# Biaxial strain in its plane required for a target mean nearest-neighbour distance in PtPI (single layer)

The aim was a mean nearest-neighbour distance of 2.5695 Å for PtPI (single layer), with a tolerance of 0.0020 Å, reached by varying the biaxial strain in its plane. All runs were done in UPET 0.3.1 at the PET-MAD-S 1.6 level. Runs were available for 0, +1, +2 and +4 %, and only for these.

At 0 %, the starting point, the result was 2.5543 Å. It is known that stretching a crystal usually moves its atoms apart. With the value too low, +2 % was chosen next and gave 2.5696 Å. With 2.5696 Å at +2 %, the target of 2.5695 Å was met. In total, two runs were made. Interpolated between the runs, exactly 2.5695 Å would have been reached at about +1.99 %.